Problem: find the share of Ga replaced by In for which the band gap of AlGa5Se6 (single layer) is 1.69 eV, within 0.02 eV. Method: calculations with PBE, carried out in VASP. The available settings are 0, 20, 60, 80 and 100 %, and no other values can be run.

The search begins with a run at 20 %, which gives 1.77 eV. Too high so far. To learn which way the value moves, we make a second run at 60 %, which gives 1.68 eV. That result is close enough to 1.69 eV, and the search stops after two runs.